This section describes how I searched for the strain along [001] under uniaxial stress at which the mean nearest-neighbour distance of IrWO6 (P4/mmm) equals 1.8961 Å within 0.0020 Å, with calculations at the PBEsol level in VASP 6.6.1. Only -2.4, -1.2, 0, +1.2 and +2.4 % can be used as settings.

The first run, at −2.4 %, gives 1.8662 Å.

I found the value to be too low. As stretching a crystal usually moves its atoms apart, the next setting to try was 0 %, and it gave 1.8869 Å.

A linear estimate from the last two points gives about +1.1 %, so I chose the nearest available setting, +1.2 %. This yields 1.8920 Å.

A straight line through the last two runs reaches the target at about +2.2 %. The nearest available setting is +2.4 %, which gives 1.8964 Å.

This is within the tolerance of the target, so I stopped the search here.

All runs discussed above are listed in the table that follows, from first to last.

| strain (%) | mean nearest-neighbour distance (Å) |
|---|---|
| −2.4 | 1.8662 |
| 0 | 1.8869 |
| 1.2 | 1.8920 |
| 2.4 | 1.8964 |